This section searches for the biaxial strain in the (001) plane that brings the density of BaSr2Sn3O9 (P4/mmm) to 6.512 g/cm³, to within 0.030 g/cm³, using MACE-MPA-0 calculations in MACE. For this question the available settings are -3, -1.5, 0, +1.5 and +3 %. No other values can be computed.

Starting at 0 %, the calculation gives 6.366 g/cm³. It is known that stretching a crystal usually lowers its density. As the value obtained so far is too low, the search moves to -1.5 %, and the result there is 6.505 g/cm³. The result lies within the tolerance, and the search stops here.